Among 12 aluminium-doped crystals, we look for one whose substitution energy equals 2.513 eV, within 0.200 eV, calculating one candidate after another with r2SCAN+D3(BJ) in the unnamed code.

Earlier calculations give the change in volume per atom of each candidate, as listed below.

```
candidate,crystal structure,defect,change in volume (%)
Zn4BeTe2Se3,Imm2,"Al-doped, cell of 30 atoms",1.195
Te6Br2O11,Cmcm,"Al-doped, cell of 38 atoms",-0.757
GaS,P6_3/mmc,"Al-doped, cell of 32 atoms",0.071
Mg2Ga3Ru,R-3m,"Al-doped, cell of 24 atoms",0.029
As2Te3,C2/m,"Al-doped, cell of 30 atoms",0.236
ZrPdSn,half-Heusler,"Al-doped, cell of 24 atoms",-0.696
KHgAs,P6_3/mmc,"Al-doped, cell of 24 atoms",-0.302
Cd3Cu2Sn3O8,C2,"Al-doped, cell of 32 atoms",-0.810
WSe2,P6_3/mmc,"Al-doped, cell of 24 atoms",1.474
Sb2AsS2,C2/m,"Al-doped, cell of 30 atoms",-0.634
ZrSnTe4,P-3m1,"Al-doped, cell of 24 atoms",-1.875
Si2SnC3,Cm,"Al-doped, cell of 24 atoms",1.093
```

Earlier results for aluminium-doped crystals show that those with a larger change in volume per atom mostly have a higher substitution energy. This guides the choice of the next candidate.

For the first candidate, Al-doped Te6Br2O11, the calculation yields a substitution energy of -2.470 eV.

The result lies below the target. We move to a larger change in volume per atom and take Al-doped WSe2 (1.474 %), which yields 2.597 eV.

The search therefore ends with this crystal as the one sought.